**Screening crystals of space group Pmm2 by shear modulus**

Task: find, among 16 crystals of space group Pmm2, a crystal whose shear modulus is 30.7 GPa (tolerance 0.6 GPa). Method: GFN1-xTB, program: tblite, one candidate per run. From earlier calculations, the mean nearest-neighbour distance of every candidate is known. The values are:

| candidate | mean nearest-neighbour distance (Å) |
|---|---|
| Al3AsP2 | 2.39 |
| VW2MoS8 | 2.39 |
| Al2In2AsP3 | 2.43 |
| Al3BAsP3 | 2.28 |
| Si5Ge6Sn | 2.46 |
| Al2Ga2AsP3 | 2.40 |
| Al3In3AsP5 | 2.43 |
| Al5GaAs5P | 2.40 |
| AlGa5As4P2 | 2.45 |
| Al3Ga3As2P4 | 2.41 |
| B4P3N | 1.80 |
| TiW2MoS8 | 2.40 |
| Al3Ga3P5N | 2.34 |
| TaW2MoS8 | 2.42 |
| Ga3InSbN3 | 2.13 |
| ZrTaW2S8 | 2.43 |

For crystals of space group Pmm2, earlier results indicate that the shear modulus is mostly lower where the mean nearest-neighbour distance is larger. The choice of candidates follows this trend.

1. First candidate: AlGa5As4P2, with 27.8 GPa.
2. The value is below the target. The next candidate, Al2In2AsP3, has a smaller mean nearest-neighbour distance of 2.43 Å and yields 24.5 GPa.
3. Against expectation, Al2In2AsP3 moved the result away from the target. The mean nearest-neighbour distance alone does not determine the outcome. The search goes on. To raise the result, Al2Ga2AsP3 is taken next, with a smaller mean nearest-neighbour distance of 2.40 Å. It gives 34.6 GPa.
4. The last result is too high, so the next candidate has a larger mean nearest-neighbour distance: TaW2MoS8, with 2.42 Å. It gives 30.6 GPa.

The tolerance is met, and the search ends with this crystal.